## Screening crystals of space group R3m by maximum zone-centre phonon frequency without LO shift

Which of these 10 crystals of space group R3m reaches a maximum zone-centre phonon frequency without LO shift of 581.2 cm⁻¹, to within 20.0 cm⁻¹? To find out, we run PBEsol calculations in the unnamed code, one crystal after another. Each candidate's mean nearest-neighbour distance is known from previous calculations and is listed below.

```
candidate   mean nearest-neighbour distance (Å)
Si3C                                     2.0122
In4SbAs2P                                2.6266
KNbO3                                    2.0702
WMoGe                                    2.6614
In2SbP                                   2.6187
Zn3Hg2SeS4                               2.3946
PbZrO3                                   2.1049
GeSn4Te2S3                               2.8586
GaHgSbTe                                 2.6770
MgAlInO4                                 1.9438
```

Previous results for crystals of space group R3m show maximum zone-centre phonon frequency without LO shift mostly decreasing as mean nearest-neighbour distance increases, so the candidates are chosen with that in mind.

Our first calculation is for GaHgSbTe, with a result of 205.6 cm⁻¹. Too low, so we pick a candidate with a smaller mean nearest-neighbour distance. KNbO3 has 2.0702 Å and gives 568.3 cm⁻¹. This is the crystal we were looking for, and the search ends here.